## Searching crystals that contain lithium for a chosen band gap

The target is a band gap of 1.06 eV, within 0.10 eV. The candidates are 11 crystals that contain lithium. One candidate at a time is calculated with PBE in Quantum ESPRESSO.

Earlier calculations give the volume per atom of each candidate. The table lists these values.

| candidate | structure | volume per atom (Å³) |
|---|---|---|
| Li2TiPbO4 | I-4m2 | 12.692 |
| LiAgSn2 | P-3m1 | 23.135 |
| LiMnPO4 | Fdd2 | 11.054 |
| LiAlO2 | I4_1/amd | 8.062 |
| Li2Be2SiS | P4mm | 13.623 |
| NaLiNbSe2 | P3m1 | 22.256 |
| Li2MgTa2O7 | I4/mmm | 11.860 |
| Li2CuGe | F-43m | 13.249 |
| LiNi3C | Pm-3m | 10.587 |
| Na5Li2AgO4 | C2/m | 14.869 |
| LiSbO3 | R-3 | 11.923 |

For crystals that contain lithium, the volume per atom and the band gap tend to move in opposite directions. A larger volume per atom usually means a smaller band gap. The search uses this pattern.

Candidate one is LiSbO3. The calculated value is 2.79 eV. The value is too high. The search moves to a larger volume per atom. For Na5Li2AgO4, with 14.869 Å³, the result is 1.06 eV. With this result the search is complete after two runs. This crystal is the answer.